**Target basal-plane phonon-limited resistivity at 300 K among crystals of two elements**

One candidate at a time, r2SCAN calculations in the unnamed code give the basal-plane phonon-limited resistivity at 300 K of 10 crystals of two elements, until one reaches 67.32 μΩ cm within 3.00 μΩ cm.

Each candidate's Drude plasma energy, as obtained in earlier calculations, is given in the table.

\begin{tabular}{lr}
\hline
candidate & Drude plasma energy (eV) \\
\hline
TiMo2 (CdI2 type) & 5.969 \\
Zr3Mo2 (R-3m) & 3.972 \\
SnP (I4mm) & 7.417 \\
Ta3Cu2 (I4/mmm) & 4.571 \\
Ta2Mo3 (I4/mmm) & 7.137 \\
Ti3Mo2 (R-3m) & 3.963 \\
NbB2 (P6/mmm) & 8.636 \\
W2Mo (I4/mmm) & 7.702 \\
Cu3Pt (I4/mmm) & 6.572 \\
Nb2Mo3 (I4/mmm) & 7.159 \\
\hline
\end{tabular}

Among crystals of two elements, a higher Drude plasma energy has mostly gone with a lower basal-plane phonon-limited resistivity at 300 K in earlier results. The search uses this as a guide.

First, NbB2 is calculated: 9.84 μΩ cm. Since the value falls short of the target, Ta3Cu2 follows, with a lower Drude plasma energy (4.571 eV) and a result of 18.34 μΩ cm. Too low, so we move to a lower Drude plasma energy: Ti3Mo2, with 3.963 eV, gives 70.07 μΩ cm. The result meets the target of 67.32 μΩ cm within tolerance, and the search ends with this crystal after three runs.